We want to find, among 10 crystals that contain zirconium, a crystal with a band gap of 2.56 eV, allowing 0.10 eV either way. The band gap is calculated one candidate after another with PBE in GPAW 26.7.0. Earlier calculations give the mean nearest-neighbour distance of each candidate, as listed in the table below.

| candidate | structure | mean nearest-neighbour distance (Å) |
|---|---|---|
| ZrTiO4 | P-4m2 | 1.99 |
| ZrHfTi2O8 | Imm2 | 1.98 |
| Zr2SiC | Pmmn | 2.38 |
| CsZr2BiO6 | P4/mmm | 2.25 |
| ZrHfNb2O8 | P422 | 2.01 |
| Zr3WSi5Ge3 | P2 | 2.65 |
| ZrTa3C4 | Pm-3m | 2.26 |
| Ba2ZrHfS3O3 | Cmmm | 2.45 |
| ZrGeO3 | Amm2 | 1.96 |
| ZrTa2WC4 | Cmmm | 2.23 |

Earlier results for crystals that contain zirconium show that mean nearest-neighbour distance and band gap mostly move in opposite directions, so that a larger mean nearest-neighbour distance tends to go with a smaller value of band gap. We use this to guide the choice among the candidates. First we calculate ZrTa3C4 and obtain a band gap of 0.00 eV. The value lies below the target, so the next candidate should have a smaller mean nearest-neighbour distance. We take ZrGeO3, with 1.96 Å, and obtain 2.51 eV. This crystal is therefore the one we were looking for.